This page records a search for the share of Sc replaced by La that brings the lattice parameter c of Sc (hcp) to 6.233 Å (tolerance 0.050 Å), using PET-OMat-S as implemented in UPET 0.3.1. Calculations are available only at 0, 12.5, 50, 87.5 and 100 %.

The value obtained at 50 %, the starting point, is 5.695 Å. The value is too low. To establish which way to move, a further run is made at 100 %, with the result 6.214 Å. This agrees with the target of 6.233 Å within the tolerance, and the search ends after two runs.